## Finding the right pressure for a chosen volume per atom in LaLuAl2O6 (P4/mmm)

At which pressure does the volume per atom of LaLuAl2O6 (P4/mmm) reach 10.21 Å³, to within 0.01 Å³? Calculations with PBE in VASP can answer that. The calculations can only be run at a fixed set of settings: 0, 2, 4 and 6 GPa.

To begin with, a calculation at 2 GPa yields 10.40 Å³. It is well established that pressure lowers the volume per atom. Given that the current value is too high, 4 GPa is the natural next choice, and it yields 10.30 Å³. A linear estimate puts the target at about 5.8 GPa. With 6 GPa as the closest available setting, the calculation returns 10.21 Å³. This lands close enough to the target of 10.21 Å³, and the search stops there.